To find the biaxial strain in the (0001) plane that gives AlGaIn2Sb4 (R3m) a density of 5.175 g/cm³ within 0.010 g/cm³, I ran a series of PBEsol calculations with VASP 6.6.1. I could run the calculations only at the following settings: 0, +1, +2 and +3 %.

At 0 %, the first calculation yielded 5.316 g/cm³. It is known that stretching a crystal usually lowers its density. Because the current value was too high, this pointed to +2 % as the next setting, and the run there gave 5.171 g/cm³. The result meets the target of 5.175 g/cm³ within the tolerance, which ended the search after two runs. Between the runs, the value of 5.175 g/cm³ would be met exactly at roughly +1.94 %.